The aim is to find the share of Zr replaced by Ta that brings the formation energy of Zr6NiGe2 (P-62m) to −0.386 eV/atom, to within 0.020 eV/atom. Calculations use r2SCAN in VASP. We can run at 0, 33.3, 50, 83.3 and 100 % only.

We start at 0 % and obtain −0.614 eV/atom. Starting from an extreme setting left just one direction open once the first value proved too low. Next in line is 50 %, which yields −0.350 eV/atom. The results at 0 % and 50 % enclose the target, so 33.3 % comes next and yields −0.436 eV/atom. Neither 33.3 % nor 50 %, which are neighbours among the available settings, gives a result within the tolerance, although −0.386 eV/atom lies between the two. Of these, 50 % is closer, with −0.350 eV/atom. A linear estimate places the target near 43 %.

All runs, in the sequence in which they were carried out, are collected here.

```
share replaced (%)  formation energy (eV/atom)
0                                       −0.614
50                                      −0.350
33.3                                    −0.436
```